Screening crystals of 5 elements for a wanted formation energy

Which of these 11 crystals of 5 elements has a formation energy of -0.91 eV/atom, give or take 0.10 eV/atom? We go through them one by one, computing the formation energy with r2SCAN+rVV10 in VASP 6.6.1. Here is the mean atomic mass for each candidate, known before we start:

| candidate | structure | mean atomic mass (u) |
|---|---|---|
| W2Mo2Te5Se2S | Cm | 115.6 |
| Ba2SrCaTi4O12 | I4mm | 39.3 |
| Nb2WTe2Se2S2 | P3m1 | 94.1 |
| Ge2Sn2TeSe2S | Pm | 87.5 |
| Re2WTe2Se2S2 | P3m1 | 114.8 |
| ZrHfTiGeO8 | P222 | 43.2 |
| Nb2WMoSe6S2 | Pmm2 | 83.6 |
| Ge4TeSeSO | Pm | 68.1 |
| WMo3TeSe3S4 | Pm | 80.4 |
| WMoTeSeS2 | P3m1 | 91.7 |
| Bi3SbTe3SeS2 | Cm | 127.5 |

So, going by earlier results for crystals of 5 elements, a higher mean atomic mass mostly means a higher formation energy, and that is how the candidate is chosen.

Our first pick is Nb2WTe2Se2S2. It comes out at -0.72 eV/atom. We're above the target, so we pick WMoTeSeS2, whose mean atomic mass of 91.7 u is lower. That gives -0.69 eV/atom. The result for WMoTeSeS2 moved away from the target, against the rule of thumb, so the mean atomic mass isn't the whole story. Still, the search goes on. We're above the target, so we pick Ge2Sn2TeSe2S, whose mean atomic mass of 87.5 u is lower. That gives -0.31 eV/atom. Contrary to the rule of thumb, Ge2Sn2TeSe2S ends up further from the target. Clearly more than the mean atomic mass matters, but the search continues. We're above the target, so we pick WMo3TeSe3S4, whose mean atomic mass of 80.4 u is lower. That gives -0.81 eV/atom. With that result, close to -0.91 eV/atom, this crystal is the one the search was looking for.